We searched among 11 crystals of space group Pmm2 for one with a mean nearest-neighbour distance of 2.076 Å, within 0.030 Å, calculating the mean nearest-neighbour distance with PBEsol in SIESTA for one candidate at a time.

The table below gives the known mean atomic mass for every candidate.

```
candidate	mean atomic mass (u)
Si2GeC	35
AlGaSbAs	73
CoCu	61
Cu2AgSn	88
RbLaAl2Ge2	71
KLaAl2Ge2	63
GaAg6Bi	116
NaLaAl2Ge2	60
Ag3Sb	111
Ga2InSbAsP	80
Ca2TaBiO6	57
```

For crystals of space group Pmm2, a higher mean atomic mass has mostly been found alongside a larger mean nearest-neighbour distance in earlier results, which informed the order in which candidates were examined.

The first candidate, KLaAl2Ge2, gives a mean nearest-neighbour distance of 2.755 Å. This is above the target, so we turned to a crystal with a lower mean atomic mass, namely Si2GeC (35 u), which gives 2.085 Å. With agreement within the tolerance, this crystal is the one sought, found after two runs.